The task is to find out at which biaxial strain in the (001) plane the mean nearest-neighbour distance of WMo4As4P (Cm) equals 2.4977 Å, within 0.0004 Å, using calculations with PET-MAD-S 1.6 in UPET 0.3.1. The available settings are 0, +0.8, +1.6 and +2.4 %, and runs can only be done at these values.

Our first run is at +1.6 %. It gives 2.5049 Å. Our result is too high, so we need to move the setting. We know that stretching a crystal usually moves its atoms apart. That points us to +0.8 %, which gives 2.5020 Å. With a straight line through the two latest results, we expect the target near -0.39 %. The nearest setting we have is 0 %, and there we get 2.4979 Å. Good, that lies within the tolerance of the target value. The search ends here.